We have 11 films with (101) faces and want one with an ionisation energy of 7.76 eV, give or take 0.10 eV. The ionisation energy is calculated with HSE06, using the unnamed plane-wave code, for one crystal at a time. Earlier calculations provide the mean nearest-neighbour distance for all candidates, listed here.

```
candidate       crystal structure    film  mean nearest-neighbour distance (Å)
SrAlGaS4(101)              P4/nbm   9.2 Å                                2.311
Sr3Al2O6(101)              I4/mmm   3.7 Å                                1.987
Ba3Lu2O6(101)              I4/mmm   4.2 Å                                2.232
HfGeO4(101)                I4_1/a  13.2 Å                                1.815
LaNbO4(101)                I4_1/a   4.9 Å                                1.907
SrAlGaSe4(101)             P4/nbm   7.2 Å                                2.437
LaZnPO(101)                P4/nmm  10.9 Å                                2.353
HfO2(101)                P4_2/nmc   8.8 Å                                2.068
BiVO4(101)                 I4_1/a   4.7 Å                                1.759
ScVO4(101)                 I4_1/a   8.8 Å                                1.760
TiO2(101)                I4_1/amd  10.5 Å                                1.854
```

Among films with (101) faces, a larger mean nearest-neighbour distance has mostly gone with a lower ionisation energy in earlier results. This tells us where to look first.

We begin with TiO2(101), which gives 8.55 eV.

To bring the result down, we pick a crystal with a larger mean nearest-neighbour distance, namely Sr3Al2O6(101) at 1.987 Å. The calculation gives 5.81 eV.

The linear estimate gives a mean nearest-neighbour distance of about 1.892 Å. The nearest candidate left is LaNbO4(101), whose mean nearest-neighbour distance is 1.907 Å, and its result is 7.71 eV.

This result agrees with 7.76 eV within the tolerance, and the search ends with this crystal after three runs.